**Tuning CaSb2O6 (P-31m) to a wanted density by varying the biaxial strain in the (0001) plane**

The question is at which biaxial strain in the (0001) plane the density of CaSb2O6 (P-31m) reaches 5.27 g/cm³, within 0.01 g/cm³. I answered it with PET-OMat-S+D3(BJ) calculations in UPET. Only the following settings are available for the runs: -4.5, -3, -1.5 and 0 %.

The first run, at 0 %, gives 5.19 g/cm³. The value so far is too low. Since stretching a crystal usually lowers its density, the next setting to try is -3 %, and that gives 5.35 g/cm³. From the last two results, a straight line hits the target at roughly -1.5 %. The nearest setting, -1.5 %, gives 5.27 g/cm³. The result is within the tolerance around the target, which ends the search after three runs.